On the strain along [001] under uniaxial stress required for a chosen volume per atom in GeSn3O4 (Cm)

For GeSn3O4 (Cm), the volume per atom is to be brought to 17.106 Å³, within 0.020 Å³, by varying the strain along [001] under uniaxial stress. Calculations with rev-vdW-DF2 in VASP 6.6.1 supply the values. The accessible settings are limited to -1, 0, +1 and +2 %.

The first run, at +2 %, gives 17.259 Å³. It is established that stretching a crystal usually gives it more volume. With the value so far too high, the search continues at +1 %. The result is 17.114 Å³. This meets the tolerance. The search is complete.